Which biaxial strain in the (001) plane gives Ge4TeSeS2 (Pm) the wanted minimum direct gap

Problem: at which biaxial strain in the (001) plane does the minimum direct gap of Ge4TeSeS2 (Pm) reach 0.336 eV, within 0.010 eV? I answer this with LDA calculations in GPAW. All structures were first relaxed with rev-vdW-DF2, and I used them as they were. I can only carry out calculations at -1, 0, +1 and +2 % and at no other setting.

My first calculation is at 0 %, and the result is 0.234 eV. The result falls short of the target. I do not yet know the direction, so I try +1 % next, giving 0.310 eV. The last step went the right way but not far enough, so I go on to +2 %. It gives 0.373 eV. No setting meets the tolerance. +1 % and +2 % are neighbours and bracket the target of 0.336 eV, yet both miss it. I take +1 % as the closest, with 0.310 eV, and note that linear interpolation puts the target at about +1.4 %.